Search among 15 crystals of space group P-43m for a heat capacity at 300 K of 24.44 J/(K·mol of atoms) within 0.10 J/(K·mol of atoms), calculating one candidate at a time with PET-OMAD-S in UPET. Earlier calculations give the volume per atom of each candidate:

| candidate | volume per atom (Å³) |
|---|---|
| Ga4SbP3 | 22.01 |
| TaNb3Ru4Sb4 | 19.13 |
| Ni4Si5Ge3 | 13.85 |
| Ga4SbAs3 | 24.11 |
| Al3InP4 | 21.57 |
| In4SbP3 | 27.50 |
| Al4SbAs3 | 24.38 |
| Li4Zn4As3P | 16.49 |
| Y3ScPt4Sb4 | 22.66 |
| ZnBe3Se4 | 18.20 |
| Zn4Te3S | 25.64 |
| Si7Sn | 21.56 |
| In4SbAs3 | 29.79 |
| ZnCd3Te4 | 32.58 |
| MgZn3Se4 | 23.29 |

Earlier results for crystals of space group P-43m show that those with a larger volume per atom mostly have a higher heat capacity at 300 K. This guides the choice.

Beginning with Ga4SbAs3, the result is 23.57 J/(K·mol of atoms). The value lies below the target, and a candidate with a larger volume per atom is taken: In4SbP3 (27.50 Å³), which gives 23.22 J/(K·mol of atoms). With In4SbP3 the result moved away from the target. So volume per atom is not all that counts, and the search continues. Since the result falls short of the target, ZnCd3Te4 follows, with a larger volume per atom of 32.58 Å³, and yields 24.45 J/(K·mol of atoms). It is within tolerance, so this is the crystal sought.